Biaxial strain in the (0001) plane as a control on the strain normal to the plane of Sc2GaInO6 (P-3m1)

This search targets a strain normal to the plane of -1.1 %, within 0.1 %, for Sc2GaInO6 (P-3m1). The variable is the biaxial strain in the (0001) plane, and PBEsol calculations in VASP 6.6.1 supply each value. Runs are available at -1.6, -0.8, +0.8 and +1.6 % and at no other settings.

A first run at -1.6 % returns 1.0 %.

The search now has a value that is too high. Because a crystal that is stretched in a plane usually gets thinner across it, it turns to -0.8 %, and this run produces 0.5 %.

From the last two runs, a linear estimate gives about +1.76 %. The nearest setting we can use is +1.6 %, which yields -1.1 %.

The value now falls within the tolerance, which ends the search after three runs.